Goal: a minimum direct gap of 2.940 eV, to within 0.200 eV. The candidates are 12 crystals of four elements. rSCAN calculations in GPAW are run for one at a time. All structures come from an earlier relaxation with PBE.

Each candidate comes with a known mean atomic mass:

```
candidate     structure  mean atomic mass (u)
MgZnSeS             R3m                 50.18
HfSi2SnO8          Immm                 40.11
CuAg2Br2Cl         P3m1                 79.09
Li2TaNbS6            R3                 48.01
Cd8Te3Se4S         P3m1                101.88
AlGaIn2O6         P-6m2                 42.23
ScAl2GaO6            R3                 26.46
GaTlTeSe             C2                120.17
ZrHfPb2O6          P4mm                 78.01
Li3PSe2S2          Fmm2                 34.23
AlGaSbP      I2_12_12_1                 62.36
CsRb3Br2Cl2      I4/mmm                 77.50
```

Among crystals of four elements, a higher mean atomic mass mostly goes with a smaller minimum direct gap. Earlier results show this. We use it to pick the next candidate. The first candidate is Li2TaNbS6. Its minimum direct gap comes out at 1.125 eV. That is too low. So a crystal with a lower mean atomic mass comes next: ScAl2GaO6, whose mean atomic mass is 26.46 u. It gives 5.185 eV. A straight line through the last two results puts the target at a mean atomic mass of about 38.38 u. Of those left, HfSi2SnO8 comes nearest, at 40.11 u. It gives 3.013 eV. This is within the tolerance. It is the crystal we were looking for.